Which biaxial strain in the (001) plane brings the maximum atomic spin moment of VWSe2N2 (P4/mmm) to 1.501 μB? We accept results within 0.005 μB. Each run is done with VASP at the r2SCAN+rVV10 level. The geometries come from an earlier relaxation with PBE+D3(BJ). Only the settings -3, -1.5, 0, +1.5 and +3 % are available for runs.

At 0 %, the first calculation gives 1.474 μB. Too low so far. We do not yet know which way to move, so we test -3 %. This gives 1.400 μB.

The last two runs suggest, by a straight line, a setting of about +1.1 %. The closest we can use is +1.5 %. It gives 1.488 μB. The last change helped but did not reach the target. We go further, to +3 %, and get 1.501 μB. That is close enough to 1.501 μB. We stop after four runs.

This table gathers all runs described so far. Each row is one run, in order.

| strain (%) | max. spin moment of an atom (μB) |
|---|---|
| 0 | 1.474 |
| -3 | 1.400 |
| 1.5 | 1.488 |
| 3 | 1.501 |